The question is at which biaxial strain in the (0001) plane the density of V4AlC3 (P6_3/mmc) equals 5.22 g/cm³, to within 0.01 g/cm³. It is answered by CHGNet 0.3.0 calculations carried out in the chgnet package. Runs are available only at the following settings: 0, +1.5, +3 and +4.5 %.

The initial calculation at +1.5 % yields 5.16 g/cm³. As stretching a crystal usually lowers its density, a value that is too low indicates on which side to continue. The next run uses 0 % and yields 5.22 g/cm³. This is within the tolerance, and the search ends.